The task is to find the strain along [100] under uniaxial stress at which Sc2GaN3 (Immm) has a maximum zone-centre phonon frequency without LO shift of 565.96 cm⁻¹, within 1.00 cm⁻¹. The calculations use PET-OMat-S in UPET. The available settings are limited to 0, +1.2, +2.4 and +3.6 %.

The first run is at +1.2 % and gives 574.25 cm⁻¹. The result is too high, and one run cannot show the direction. So the next run is at 0 %, which gives 582.71 cm⁻¹. A straight line through the last two runs reaches the target near +2.4 %. The nearest available setting is +2.4 %, which gives 566.56 cm⁻¹. The result is close enough to the target. No further runs are needed.